Calculations with HSE06 in VASP are used to answer one question: at which strain along [001] under uniaxial stress does La2Zr2O7 (Fd-3m) reach a minimum direct gap of 5.556 eV, within 0.008 eV? A different method, r2SCAN, was used to relax the structures first. The choice is restricted. Runs are possible at 0, +1.5, +3 and +4.5 %, and not at values in between.

We start at 0 %. The result is 5.601 eV.

The first setting tried was the outermost one available. The value it produced was too high. Only one direction is left open. The next run uses +1.5 % and returns 5.558 eV.

We are now within the tolerance, and the search is complete.